The target is an isotopically pure lattice thermal conductivity at 300 K of 26.5 W/(m K) for GaCuO2 (R-3m). A deviation of up to 0.2 W/(m K) is acceptable. We change the strain along [0001] under uniaxial stress and calculate with PBEsol in VASP. Keep in mind that only a few settings are available. They are 0, +1.2, +2.4 and +3.6 %.

We begin at 0 %. The first run gives 29.1 W/(m K).

The first run sat at one end of the range of settings, and its result came out too high. That leaves settings on one side only. The next run, at +2.4 %, gives 26.5 W/(m K). This is within the tolerance. So the search stops here.